**Finding the biaxial strain in the (0001) plane that gives MgZnO2 (R3m) the wanted in-plane stress**

Here we search for the biaxial strain in the (0001) plane that gives MgZnO2 (R3m) an in-plane stress of 4.166 GPa, within 0.400 GPa. Each run is a calculation with PBEsol in VASP 6.6.1. Only the settings -1.6, -0.8, +0.8 and +1.6 % can be used for the runs, so we have to pick from this list.

For a start, we try -0.8 %, which gives -2.077 GPa.

The current result is too low. We can use what we know, namely that more stretching needs more tensile stress, to pick +1.6 % as the next setting. It gives 3.952 GPa.

This result is within the tolerance, and we are done after two runs.